The search determines the biaxial strain in the (10-10) plane at which the volume per atom of Mg3Cd3Te5Se (P3m1) reaches 33.4 Å³ to within 0.1 Å³, using r2SCAN calculations in VASP. Values exist only at 0, +1.2, +2.4 and +3.6 %, with no intermediate settings.

A first calculation at +2.4 % yields 34.1 Å³.

It is known that stretching a crystal usually gives it more volume. As the value obtained so far is too high, +1.2 % is chosen next and yields 33.7 Å³.

A straight line through the last two runs reaches the target at about +0.3 %, and the nearest available setting, 0 %, gives 33.3 Å³.

As this lies within the tolerance, no further runs are needed. The search took three runs.

The following table lists all runs in chronological order.

```
strain (%),volume per atom (Å³)
2.4,34.1
1.2,33.7
0,33.3
```